This example searches among 13 crystals that contain scandium. The goal is a Debye temperature of 436.44 K, within 20.00 K. Each run calculates one candidate with PBEsol in VASP 6.6.1.

Earlier calculations give the mean nearest-neighbour distance of each candidate. They are listed below.

| candidate | mean nearest-neighbour distance (Å) |
|---|---|
| ScNi2 (cubic Laves) | 2.5473 |
| Mg2Sc6N (Fm-3m) | 2.4202 |
| Sc2O3 (C2/m) | 2.0278 |
| Sc4AlN5 (C2/m) | 2.1710 |
| Y2Sc3N5 (R-3m) | 2.2976 |
| Sc2NiPdSb2 (P-4m2) | 2.6483 |
| ScAl2InN4 (R-3m) | 2.1238 |
| Sc2InN3 (P-3m1) | 2.2495 |
| YScIn2N4 (P4mm) | 2.2602 |
| ScHfCo4Si4 (Cmmm) | 2.3453 |
| Sc3SnN (Pm-3m) | 2.3870 |
| Sc2AgRh (P4/mmm) | 2.8414 |
| Sc4GaN5 (I4/m) | 2.2031 |

What do earlier results tell us? For crystals that contain scandium, the Debye temperature is mostly lower when the mean nearest-neighbour distance is larger. We pick candidates with this in mind.

1. The first candidate is Sc4GaN5. Its Debye temperature comes out as 801.10 K.
2. The value exceeds the target. Next is Sc2NiPdSb2, with a larger mean nearest-neighbour distance, namely 2.6483 Å. The calculation gives 358.46 K.
3. A linear estimate from the last two results gives a mean nearest-neighbour distance of about 2.5699 Å. Among the crystals left, ScNi2 is nearest, at 2.5473 Å. There we get 448.18 K.

This is the crystal sought. We found it after three runs.